Sought: the biaxial strain in the (111) plane at which Si (diamond) has an in-plane stress of −5.015 GPa, within 0.500 GPa. Calculated with r2SCAN in VASP. The settings open to calculation are -2, -1, +1 and +2 %, and no others.

At −1 % the result is −2.411 GPa. So far the result is too high, and because more stretching needs more tensile stress, the search moves to −2 %: −4.966 GPa. This meets the target within the tolerance. The search ends after two runs.